At what pressure does the band gap of H3C5 (P2_1/c) reach 2.78 eV, within 0.03 eV? We answer this with HSE06+D3 calculations in VASP 6.6.1. The settings open to us are limited to 0, 2, 4 and 6 GPa.

The run at 0 GPa comes out at 3.29 eV. Starting from an extreme setting gave a value above the target. That leaves only the settings on one side, and 2 GPa comes next, at 3.07 eV. Linearly, the target should lie near 4.6 GPa. The closest setting available is 4 GPa, and it gives 2.91 eV. Drawing a straight line through the last two results suggests about 5.6 GPa. The nearest setting we can use is 6 GPa, giving 2.76 eV. At 6 GPa the result, 2.76 eV, meets the target. The search needed four runs.